This section seeks the biaxial strain in the (0001) plane at which BN (P6_3/mmc) attains a strain normal to the plane of -0.12 %, to within 0.03 %, using rev-vdW-DF2 as implemented in VASP 6.6.1. Calculations are available only at -1.5, -0.75, +0.75 and +1.5 %, so the answer can be given only in terms of these settings.

Starting at +1.5 %, the first run returns 0.25 %. The opening run used a setting at the limit of the range, and its value turned out to be too high. This left only one side of the range open, so the search moved on to +0.75 %, where the value was 0.13 %. The last two runs, joined by a straight line, suggest that the target lies at about -0.81 %. The next run therefore uses -0.75 %, the nearest setting available, and gives -0.11 %. This falls within the tolerance around the target of -0.12 %, so the search closes after three runs.